**Selecting among crystals of space group Pmma that contain oxygen by their band gap**

The aim is to find, among 9 crystals of space group Pmma that contain oxygen, a crystal whose band gap is 4.805 eV to within 0.100 eV. Candidates were calculated one after another using r2SCAN in VASP 6.6.1.

Earlier calculations provide the formation energy for every candidate, as given in the following table.

\begin{tabular}{lr}
\hline
candidate & formation energy (eV/atom) \\
\hline
TiNbO4 & -2.9541 \\
LaZrNO2 & -2.9785 \\
SnSiO4 & -2.1416 \\
LaTiNO2 & -3.0197 \\
IrMoO5 & -1.4418 \\
LuZrNO2 & -2.6224 \\
HfSiO4 & -3.2543 \\
LaHfNO2 & -3.0994 \\
BaCuO2 & -1.8033 \\
\hline
\end{tabular}

For crystals of space group Pmma that contain oxygen, earlier results indicate that the band gap is mostly smaller where the formation energy is higher. The choice of candidates follows this tendency.

The first candidate is TiNbO4, whose band gap comes out as 0.000 eV. The next candidate is HfSiO4, selected for its lower formation energy of −3.2543 eV/atom, since the previous value was too low. Its result is 4.809 eV. This crystal meets the target within the tolerance and is the one sought.